# Tuning the density of states near the Fermi level of CuBi (NiAs type) by thickness of a film with (10-10) faces

At which thickness of a film with (10-10) faces does the density of states near the Fermi level of CuBi (NiAs type) come to 0.308 states/eV per atom, within 0.001 states/eV per atom? I settle this with PBEsol calculations in GPAW 26.7.0. The set of settings I can compute is fixed to 3.8, 7.5, 11.3 and 15 Å, and no other setting can be checked.

At 7.5 Å, the first calculation yields 0.306 states/eV per atom. Too low so far. Since a single point does not tell me the direction, I run at 15 Å as well and obtain 0.329 states/eV per atom. With the target between the values at 7.5 Å and 15 Å, the next run is at 11.3 Å. It yields 0.308 states/eV per atom. This is close enough to 0.308 states/eV per atom, so no further run is needed.